The aim is to find, among 9 films with (110) faces that contain platinum, one with a work function of 4.83 eV, to within 0.05 eV. The work function is calculated with PBE in the unnamed code, one candidate at a time.

For each candidate, the mean nearest-neighbour distance from earlier calculations is as follows.

```
candidate        crystal structure                    film  mean nearest-neighbour distance (Å)
Hf4ZnCuPt2(110)                  –  9 Å, Zn at the surface                                 2.79
Y2ZnPt(110)                 P4/mmm                  12.6 Å                                 2.96
CuAuPtRu(110)                 Pmm2                   4.5 Å                                 2.60
HfPtBi(110)                   I4mm                   7.2 Å                                 2.82
Hf4CuAuPt2(110)                  –  9 Å, Au at the surface                                 2.79
Ti2AlPt(110)                     –  8 Å, Pt at the surface                                 2.69
Co2PdPt(110)                  Pmmm                   6.5 Å                                 2.59
Ni3Pt(110)                    C2/m                   8.8 Å                                 2.47
Fe2PdPt(110)                  Pmmm                   6.6 Å                                 2.63
```

Among films with (110) faces that contain platinum, a larger mean nearest-neighbour distance has mostly gone with a smaller work function in earlier results. The choice follows this.

The first candidate is Co2PdPt(110), with a work function of 5.05 eV. That is too high. The next candidate has a larger mean nearest-neighbour distance: CuAuPtRu(110) (2.60 Å), which gives 5.18 eV. The rule of thumb fails for CuAuPtRu(110), whose result lies further from the target. The mean nearest-neighbour distance is not the only factor. The search goes on. As the value is above the target, Fe2PdPt(110) is chosen next for its larger mean nearest-neighbour distance of 2.63 Å. It yields 4.86 eV. This crystal is the one sought, and the search ends.